Search among crystals that contain fluorine for a given band gap

Task: among 11 crystals that contain fluorine, find one with a band gap of 4.72 eV ± 0.20 eV. Candidates are calculated one by one with PBE0@PBE in GPAW. Relaxation of the structures had been done with PBE in advance.

Known mean atomic masses of the candidates:

```json
[
  {"candidate": "HfAlN2F", "structure": "P-6m2", "mean atomic mass (u)": 50},
  {"candidate": "CdF2", "structure": "Pbcn", "mean atomic mass (u)": 50},
  {"candidate": "Cs4HCl2F", "structure": "Cmmm", "mean atomic mass (u)": 78},
  {"candidate": "NaAuF4", "structure": "I4/mcm", "mean atomic mass (u)": 49},
  {"candidate": "CaMgF4", "structure": "Cmcm", "mean atomic mass (u)": 23},
  {"candidate": "Sr2NF", "structure": "R-3m", "mean atomic mass (u)": 52},
  {"candidate": "Ba2HCl2F", "structure": "P-4m2", "mean atomic mass (u)": 61},
  {"candidate": "CaLiAlF6", "structure": "P312", "mean atomic mass (u)": 21},
  {"candidate": "Rb2SiF6", "structure": "Fm-3m", "mean atomic mass (u)": 35},
  {"candidate": "NaYF4", "structure": "R-3m", "mean atomic mass (u)": 31},
  {"candidate": "CsPbF3", "structure": "cubic perovskite", "mean atomic mass (u)": 79}
]
```

Among crystals that contain fluorine, earlier results indicate that a higher mean atomic mass mostly goes with a smaller band gap. The choice of candidates was guided by this.

Starting with CaMgF4, a band gap of 8.77 eV is obtained.

To bring the value down, Sr2NF is calculated (mean atomic mass 52 u, higher): 3.22 eV.

The target corresponds, by a straight line through the two latest results, to a mean atomic mass of about 44 u. NaAuF4 is closest at 49 u. It gives 4.89 eV.

This crystal is the one sought, and the search ends here.